# Identifying a crystal of suitable change in volume per atom among silver-doped crystals that contain antimony

Which of 10 silver-doped crystals that contain antimony has a change in volume per atom of -1.493 %, within 0.080 %? The change in volume per atom is calculated with PBEsol in VASP for one candidate at a time.

The distance to the site's neighbours of the candidates, as obtained in earlier calculations, is summarised in the following table.

| candidate | crystal structure | defect | mean distance to neighbours (Å) |
|---|---|---|---|
| ZnNiSb | half-Heusler | Ag-doped, cell of 24 atoms | 2.6941 |
| CuAuSb2 | P-3m1 | Ag-doped, cell of 36 atoms | 2.8105 |
| Mg3Sb2 | P-3m1 | Ag-doped, cell of 30 atoms | 2.8888 |
| NaZnSb | P4/nmm | Ag-doped, cell of 24 atoms | 2.8206 |
| In2Au2SnSb | Pmm2 | Ag-doped, cell of 24 atoms | 3.1004 |
| K2Hg2BiSb | P-6m2 | Ag-doped, cell of 24 atoms | 2.7315 |
| In3Au2Sb | R3m | Ag-doped, cell of 24 atoms | 2.8763 |
| Mg4AlSb | R-3m | Ag-doped, cell of 24 atoms | 3.0954 |
| SrMg2Sb2 | P-3m1 | Ag-doped, cell of 30 atoms | 2.8638 |
| ZnSnSb2 | I-42d | Ag-doped, cell of 32 atoms | 2.6633 |

Within silver-doped crystals that contain antimony, earlier results link a larger distance to the site's neighbours to a smaller value of change in volume per atom in most cases. The candidates are chosen accordingly.

The calculation for Ag-doped Mg4AlSb, taken first, yields -0.960 %.

Too high a value calls for a larger distance to the site's neighbours, so Ag-doped In2Au2SnSb (3.1004 Å) follows. It gives -1.441 %.

With this result the search for a crystal matching -1.493 % is complete.